## Finding the strain along [010] under uniaxial stress that gives AlGa3Sb4 (Pmm2) a desired volume per atom

At which strain along [010] under uniaxial stress does the volume per atom of AlGa3Sb4 (Pmm2) come to 28.645 Å³, within a tolerance of 0.020 Å³? To answer this, a series of PBEsol calculations was run in VASP 6.6.1. Calculations are available only at -0.75, 0, +0.75 and +1.5 %, so the answer can be given only in terms of these settings.

The first setting tried is 0 %, which gives 28.748 Å³.

The value obtained so far is too high, and since stretching a crystal usually gives it more volume, the next run was placed at -0.75 %, which gave 28.637 Å³. With this value inside the tolerance, the search is complete, having taken two runs in total.